Finding the biaxial strain in the (010) plane at which W3MoSe8 (Pmm2) reaches a target mean nearest-neighbour distance

The aim here is to find the biaxial strain in the (010) plane at which the mean nearest-neighbour distance of W3MoSe8 (Pmm2) equals 2.560 Å to within 0.002 Å. The calculations use GFN1-xTB as implemented in tblite 0.8.0. Calculations are available only at 0, +1.5, +3 and +4.5 %.

A first calculation at 0 % yields 2.526 Å.

So far the value is too low. It is known that stretching a crystal usually moves its atoms apart. The next run accordingly used +1.5 % and obtained 2.537 Å.

A straight line through the last two runs reaches the target at about +4.6 %. The nearest available setting is +4.5 %, which gives 2.560 Å.

This lies within the tolerance, and the search ends after three runs.